The aim of this series is to determine at which biaxial strain in the (001) plane the volume per atom of Mg3FeSi2O8 (Pmc2_1) reaches 10.55 Å³, within 0.02 Å³. Calculations with r2SCAN in VASP are used to answer this. The available settings are limited to -1, 0, +1 and +2 %, and calculations at intermediate values are not possible.

The initial run was made at 0 % and produced 10.44 Å³. The value obtained so far is too low. Since stretching a crystal usually gives it more volume, the next run was made at +1 %, which gives 10.56 Å³. This value agrees with the target of 10.55 Å³ within the tolerance, and the search ends here.